# Candidates for a given band gap from sheets that contain bromine

This search covers 10 sheets that contain bromine. The target is a band gap of 2.280 eV, within 0.100 eV. WC calculations in SIESTA are run for one candidate at a time. The table below gives the mean nearest-neighbour distance of each candidate, taken from earlier calculations.

| candidate | mean nearest-neighbour distance (Å) |
|---|---|
| NiIBr | 2.602 |
| FeBr2 | 2.589 |
| ZnHgBr4 | 2.672 |
| HgPbBr4 | 2.869 |
| Zn2PBr | 2.370 |
| CdHgBr4 | 2.791 |
| V2Br3F3 | 2.183 |
| Bi2Br5Cl | 2.837 |
| BiSbBr6 | 2.837 |
| V2Br3Cl3 | 2.425 |

Earlier results for sheets that contain bromine show that those with a larger mean nearest-neighbour distance mostly have a larger band gap. This trend guides the choice of candidates. The search begins with FeBr2, which gives a band gap of 0.000 eV. The value is below the target. The next candidate needs a larger mean nearest-neighbour distance. HgPbBr4 has 2.869 Å and gives 2.303 eV. This is the crystal that was looked for. No further candidates need to be checked.